This search looked among 13 crystals that contain aluminium for one with a minimum direct gap of 5.3 eV, within 0.2 eV. Candidates were calculated one after another using PBEsol in the unnamed plane-wave code. Values of the shortest interatomic distance were available from earlier calculations for all candidates. They are collected in the table below.

```json
[
  {"candidate": "Al2O3", "structure": "corundum", "shortest distance (Å)": 1.861},
  {"candidate": "Al3BC", "structure": "P6_3/mmc", "shortest distance (Å)": 2.004},
  {"candidate": "AlAs", "structure": "zinc blende", "shortest distance (Å)": 2.457},
  {"candidate": "AlSb", "structure": "zinc blende", "shortest distance (Å)": 2.666},
  {"candidate": "AlBiO3", "structure": "cubic perovskite", "shortest distance (Å)": 1.877},
  {"candidate": "TaAlO4", "structure": "C2/m", "shortest distance (Å)": 1.809},
  {"candidate": "AlN", "structure": "rock salt", "shortest distance (Å)": 2.023},
  {"candidate": "Al2CdS4", "structure": "I-4", "shortest distance (Å)": 2.261},
  {"candidate": "AlHO2", "structure": "Cmc2_1", "shortest distance (Å)": 1.020},
  {"candidate": "AlZnInO4", "structure": "R3m", "shortest distance (Å)": 1.880},
  {"candidate": "AlP", "structure": "zinc blende", "shortest distance (Å)": 2.369},
  {"candidate": "AlN", "structure": "zinc blende", "shortest distance (Å)": 1.895},
  {"candidate": "LaAlO3", "structure": "R-3c", "shortest distance (Å)": 1.899}
]
```

Earlier results for crystals that contain aluminium showed that those with a larger shortest interatomic distance mostly had a smaller minimum direct gap. This guided the choice of candidates.

AlZnInO4 was taken as the first candidate. Its minimum direct gap was 1.8 eV.

The value fell short of the target, so the search moved to a smaller shortest interatomic distance, taking AlHO2 (1.020 Å). It gave 5.4 eV.

The value was within the tolerance, so this crystal was taken as the result of the search.